# Determination of the biaxial strain in the (0001) plane at which GaInO3 (P6_3/mmc) attains a target minimum direct gap

The aim was to find the biaxial strain in the (0001) plane for which the minimum direct gap of GaInO3 (P6_3/mmc) equals 3.287 eV to within 0.020 eV. To this end, HSE06@PBE calculations were run with GPAW. Prior to these calculations, the structures were relaxed with PBEsol. Calculations can be performed only at the following settings: -2, -1, 0, +1 and +2 %.

Initially, 0 % was used, and 3.372 eV was obtained. With the value above the target and only one run available, a second point was required. At -2 %, 3.569 eV was obtained.

Drawing a straight line through the last two points yields about +0.9 % for the target. The next run was therefore performed at +1 %, giving 3.283 eV. The tolerance is met, and the search is concluded with three runs in total.

The complete sequence of runs is given in the following table.

| strain (%) | minimum direct gap (eV) |
|---|---|
| 0 | 3.372 |
| -2 | 3.569 |
| 1 | 3.283 |